For TaNi2 (I4/mmm), the density depends on the pressure. This search finds the pressure that gives a density of 12.94 g/cm³, within 0.02 g/cm³. The calculations are done with PBE in VASP. The available settings are limited to 0, 3, 6 and 9 GPa.

The search starts at 0 GPa. The result is 12.45 g/cm³. The value so far is too low. Since pressure raises the density, the next setting is taken from the side this points to. That setting is 3 GPa. It gives 12.62 g/cm³. A linear estimate from the last two runs puts the target near 8.6 GPa. The closest setting that can be used is 9 GPa. It gives 12.94 g/cm³. The result is close enough to the target. The search finishes after three runs.